The biaxial strain in the (11-20) plane at which K4HgP2 (R-3m) reaches a target volume per atom

We determine the biaxial strain in the (11-20) plane for which the volume per atom of K4HgP2 (R-3m) equals 35.623 Å³ within 0.030 Å³, and we do so by running CHGNet 0.3.0 calculations in the chgnet package. We can only run the calculations at -0.5, 0, +0.5 and +1 %.

The search starts at 0 %, where the result is 35.821 Å³. The current value is too high, and stretching a crystal usually gives it more volume. The next setting is therefore −0.5 %. It returns 35.622 Å³. The search stops here, with two runs in total, because this value matches 35.623 Å³ closely enough.